## Finding the biaxial strain in the (001) plane that gives Co3Ni3Pd2 (Pm) a target in-plane stress

At what biaxial strain in the (001) plane does the in-plane stress of Co3Ni3Pd2 (Pm) come to −4.133 GPa, within 0.700 GPa? To find out, we ran PBE calculations in VASP at several settings. Because runs can only be done at -2, -1, +1 and +2 %, the question has to be settled at one of these settings.

Starting from −2 %, the result is −7.923 GPa. Our current value is too low. Physics points the way here: more stretching needs more tensile stress. Following that, we moved to −1 % and obtained −3.700 GPa. This lies within the tolerance of the target, so the search ends here, after two runs.